## Searching films with (11-20) faces that contain copper for a set net spin moment per atom

Which of 13 films with (11-20) faces that contain copper had a net spin moment per atom of 1.206 μB, within 0.030 μB? We calculated one candidate after another with PBEsol in VASP.

The table below lists the mean nearest-neighbour distance of each candidate from earlier calculations.

| candidate | crystal structure | film | mean nearest-neighbour distance (Å) |
|---|---|---|---|
| Co3CuAg2(11-20) | – | 8 Å, Cu at the surface | 2.37 |
| NiCu3(11-20) | R-3m | 7.5 Å | 2.42 |
| Co2Cu(11-20) | CdI2 type | 3.7 Å | 2.32 |
| CoCuPt(11-20) | P3m1 | 6.6 Å | 2.43 |
| CrCuS2(11-20) | R3m | 5.2 Å | 2.23 |
| Co3CuPd2(11-20) | – | 8 Å, Cu at the surface | 2.38 |
| Ni3Cu2Pt(11-20) | – | 7 Å, Pt at the surface | 2.44 |
| CoNiCu(11-20) | P3m1 | 3.7 Å | 2.34 |
| NiCu(11-20) | R-3m | 6.2 Å | 2.39 |
| CoCuSn2(11-20) | P-3m1 | 4.0 Å | 2.49 |
| Ni3Cu2Ru(11-20) | – | 7 Å, Ru at the surface | 2.44 |
| Ni3Cu2Ag(11-20) | – | 7 Å, Ag at the surface | 2.41 |
| CrCuSe2(11-20) | R3m | 5.5 Å | 2.36 |

We relied on a trend seen earlier for films with (11-20) faces that contain copper, where those with a larger mean nearest-neighbour distance mostly had a smaller net spin moment per atom.

For the first candidate, Ni3Cu2Pt(11-20), the net spin moment per atom came out as 0.328 μB. The value fell short of the target, so we moved to a smaller mean nearest-neighbour distance and took Co2Cu(11-20) (2.32 Å), which gave 1.205 μB. This was the crystal the search had been looking for, found after two runs.